Which of 10 crystals that contain germanium reaches an effective hole mass of 0.706 mₑ, within 0.030 mₑ? We answer by computing candidates in turn with HSE06 in VASP.

The table gives the band gap of the candidates, taken from earlier calculations.

| candidate | structure | band gap (eV) |
|---|---|---|
| MgGeAs2 | I-42d | 1.5 |
| GeSnS4 | P222_1 | 3.4 |
| Zn2Ge2Sb3P | C2 | 0.8 |
| Ge3PbTe4 | R3m | 0.9 |
| SiGeSn2O8 | I-4m2 | 3.7 |
| GeS2 | I-42d | 3.8 |
| Ca6SiGeO2 | Fm-3m | 0.5 |
| GeS2 | P4_12_12 | 3.0 |
| GePb3Te4 | R3m | 1.2 |
| GeSnS4 | I-4 | 3.4 |

Earlier results for crystals that contain germanium show that a larger band gap mostly goes with a larger effective hole mass. This trend guides the choice of candidates.

1. The search begins with GePb3Te4. Its effective hole mass is 0.503 mₑ.
2. Since the value is below the target, we try MgGeAs2, with a larger band gap of 1.5 eV. This gives 0.204 mₑ.
3. MgGeAs2 does not follow the trend. Its result moves away from the target, so the band gap is not the sole guide. The search goes on. Since the value is below the target, we try GeSnS4 (P222_1), with a larger band gap of 3.4 eV. This gives 0.719 mₑ.

With this result inside the tolerance, the search identifies this crystal and stops.